There are 11 candidates, all of them crystals with the rock-salt structure. We want one with a lattice parameter a of 6.0736 Å, accurate to 0.0800 Å. The calculations use PET-MAD-S 1.6, run in UPET. The mean atomic mass of each candidate is already known. It is listed below.

| candidate | mean atomic mass (u) |
|---|---|
| InSb | 118 |
| TiC | 30 |
| ZrAs | 83 |
| ScP | 38 |
| CdS | 72 |
| CsI | 130 |
| LaP | 85 |
| LiH | 4 |
| KCl | 37 |
| TiGe | 60 |
| TiSi | 38 |

We can use a trend found in earlier results for crystals with the rock-salt structure. In these crystals, the lattice parameter a is mostly larger where the mean atomic mass is higher. That guides our choice.

First we take CsI. Its lattice parameter a is 7.7696 Å. The last result lies above the target. We pick TiGe, since its mean atomic mass of 60 u is lower. Its result is 5.1536 Å. From the last two points, a straight line predicts a mean atomic mass of roughly 85 u. The nearest remaining crystal is LaP, with 85 u. It yields 6.0260 Å. We are done. The answer is LaP, with 6.0260 Å. In total we made three runs.